# Tuning the minimum direct gap of Cd3TeS2 (Cmc2_1) by strain along [100] under uniaxial stress

The task is to locate the strain along [100] under uniaxial stress at which Cd3TeS2 (Cmc2_1) reaches a minimum direct gap of 0.832 eV, with a tolerance of 0.004 eV. Calculations were done with PBEsol in VASP. Only the following settings can be checked: 0, +1.2, +2.4 and +3.6 %.

Run 1 was made at 0 % and gave 0.919 eV. Too high at the extreme setting means every candidate left lies on one side of it. The next run uses +1.2 % and returns 0.888 eV. The next setting comes from a straight line through the last two runs, which hits the target at roughly +3.4 %. Nearest available is +3.6 %, with 0.831 eV. The result meets the target (0.832 eV) within tolerance. Search complete.